For VSnSe4 (single layer), the question is which strain along a shortest lattice vector under uniaxial stress gives a density of states near the Fermi level of 0.413 states/eV per atom within 0.006 states/eV per atom. Each run is a PBEsol calculation in VASP. The answer is limited to the computed settings, which are -2, -1, 0, +1 and +2 %.

Starting at +2 %, the run gives 0.474 states/eV per atom.
Because the first run, at the end of the range, gave too high a value, all remaining candidates lie on one side. The next is +1 %, with a result of 0.450 states/eV per atom.
Drawing a straight line through the last two runs puts the target near -0.5 %. The closest available setting is -1 %, which gives 0.372 states/eV per atom.
A straight line through the last two runs reaches the target at about +0.1 %. The nearest available setting, 0 %, gives 0.415 states/eV per atom.
This satisfies the tolerance. No more settings are tried.